# Tuning the volume per atom of Zn3Ge3P4F4 (Imm2) by varying the pressure

The task is to find the pressure that gives Zn3Ge3P4F4 (Imm2) a volume per atom of 17.423 Å³ within 0.200 Å³. Each run is a PBE calculation in VASP 6.6.1. Only 0, 1.5, 3 and 6 GPa are available as settings for the runs.

The first run is at 1.5 GPa and gives 18.293 Å³. So far the value is too high. The next setting follows from the fact that pressure lowers the volume per atom, which points to 6 GPa. Its result is 15.567 Å³.

A linear estimate from the last two points puts the target near 2.9 GPa. The closest setting that can be run is 3 GPa, and it gives 17.285 Å³. The search ends at 3 GPa, where the value of 17.285 Å³ meets the target. It needed three runs.